Among 11 crystals of four elements, we look for one with a maximum zone-centre phonon frequency without LO shift of 406.1 cm⁻¹, within 20.0 cm⁻¹, calculating the maximum zone-centre phonon frequency without LO shift with CHGNet 0.3.0+D3(BJ) in the chgnet package for one candidate at a time.

Below, the candidates are listed together with their known mean atomic mass.

```
candidate,structure,mean atomic mass (u)
Sr2NiPtO6,P-3m1,52.5
Ca2ScPO6,I4/m,25.2
LiV4BiO12,P-1,34.0
ZnHgSeS,P3m1,94.3
ZnCu2GeSe4,I-42m,72.6
ZrHfMo2O8,P2/m,49.1
Hf2TiVO8,Cm,48.6
KMnTlF4,I4mm,53.5
Sc3In3WO12,R3,45.0
Li2TaAsO6,R3,36.6
Sc3Ga3WO12,R3,37.9
```

Earlier work on crystals of four elements shows that their mean atomic mass and maximum zone-centre phonon frequency without LO shift mostly move in opposite directions: a higher mean atomic mass tends to mean a lower maximum zone-centre phonon frequency without LO shift. This informs our choice.

For ZnCu2GeSe4, the first candidate, we obtain 195.7 cm⁻¹. The value lies below the target, so we move to KMnTlF4, whose lower mean atomic mass of 53.5 u should help. It gives 348.7 cm⁻¹. A linear estimate from the two latest results points to a mean atomic mass around 46.3 u, and Sc3In3WO12 (45.0 u) is the nearest candidate still left. It gives 766.3 cm⁻¹. A straight line through the last two results puts the target at a mean atomic mass of about 52.3 u. Of the candidates left, Sr2NiPtO6 comes nearest, with 52.5 u, and it gives 666.3 cm⁻¹. None of the candidates left untried has a mean atomic mass between 52.5 u and 53.5 u, which is where the results and the search rule place the crystal we want. We therefore close the search without a match. Of all the crystals computed, KMnTlF4 came nearest, at 348.7 cm⁻¹.